**A crystal with the wanted band gap among crystals of space group Amm2 that contain chlorine**

Task: among 13 crystals of space group Amm2 that contain chlorine, locate one whose band gap lies within 0.200 eV of 1.381 eV. Each candidate gets its own HSE06@PBE calculation in GPAW. The structures come from an earlier relaxation with PBEsol, a different method from the one used here. Known beforehand for all candidates, the mean atomic mass is:

```
candidate     mean atomic mass (u)
Li5PS4Cl2                     22.1
Cs2SnPbBr5Cl                 102.7
Cs2CdSnBr5Cl                  93.2
NaLiB2Cl8                     27.9
Cs2PtI3Cl                    125.3
SnH5CN2Cl3                    22.5
NaLiCl2                       25.2
NaAgCl2                       50.4
Li2BrCl                       32.3
Ag2BrCl                       82.8
Ag5PS4Cl2                     64.1
Cs2BaSnBr5Cl                  95.7
Tl2BrCl                      131.0
```

For crystals of space group Amm2 that contain chlorine, earlier results link a higher mean atomic mass to a smaller band gap in most cases. That guides which candidate comes next. Starting candidate SnH5CN2Cl3. Result: 2.326 eV. Too high. We pick NaAgCl2 with a higher mean atomic mass of 50.4 u and obtain 3.106 eV. The result for NaAgCl2 moves away from the target, against the rule of thumb. So the mean atomic mass is not all that counts, and we continue. Since the value is too high, we try Ag2BrCl, which has a higher mean atomic mass (82.8 u). Result: 1.571 eV. We stop at Ag2BrCl, whose value of 1.571 eV meets the target. The search takes three runs.